A shear modulus of 24.2 GPa, within 0.4 GPa, is sought among 9 crystals that contain mercury. The shear modulus of each candidate is obtained separately from a Stillinger-Weber calculation in LAMMPS. Values of the volume per atom from earlier calculations are available for all candidates and are shown below.

```
candidate,structure,volume per atom (Å³)
Cd4HgTe3Se2,Imm2,31.3
HgS,wurtzite,25.1
Hg2TeS,P3m1,29.0
ZnHgS2,Pmn2_1,22.4
Cd4HgTe5,Imm2,33.9
CdHg3TeS3,P3m1,26.9
CdHgSeS,R3m,26.4
Zn2CdHgTe4,I-4,31.0
Cd4HgS5,P6_3mc,24.9
```

Earlier results for crystals that contain mercury show that those with a larger volume per atom mostly have a lower shear modulus, and this guides the choice of candidates.

The calculation for Hg2TeS, the first candidate, yields a shear modulus of 16.0 GPa. As the result is too low, the search moves to a smaller volume per atom and takes HgS (25.1 Å³), which comes out at 24.2 GPa. The value is close enough to the target of 24.2 GPa, so the search ends with this crystal.